# Which pressure gives InBSbAs (Pmm2) the lattice parameter c I want

I wanted the pressure at which InBSbAs (Pmm2) has a lattice parameter c of 6.18 Å, to within 0.01 Å. To find it, I ran r2SCAN in VASP. The only settings available for runs are 0, 1.5, 3 and 4.5 GPa.

I started at 0 GPa, which gives 6.39 Å. The result so far is too high. Since pressure usually shortens the lattice parameters, I moved to 1.5 GPa, which gives 6.31 Å. By a straight line through the two latest results the target lies at about 3.9 GPa. At 4.5 GPa, the closest available, I get 6.11 Å. A straight line through the last two runs reaches the target at about 3.5 GPa. The nearest setting available is 3 GPa, which gives 6.18 Å. This lies within the tolerance, which ends the search after four runs.